### Dependence of the mean nearest-neighbour distance of ZrS2 (single layer) on the biaxial strain in its plane

The question here is which biaxial strain in its plane gives ZrS2 (single layer) a mean nearest-neighbour distance of 2.5603 Å, within 0.0010 Å. It is answered by a series of GFN1-xTB calculations in tblite. Calculations are available only at the settings -1.5, -0.75, 0, +0.75 and +1.5 %.

At 0 %, the first calculation yields 2.5462 Å.

It is established that stretching a crystal usually moves its atoms apart. Since the value so far is too low, the search moved to +1.5 %, where the calculation gave 2.5599 Å. Since this value is within the tolerance of the target value, no further runs are needed.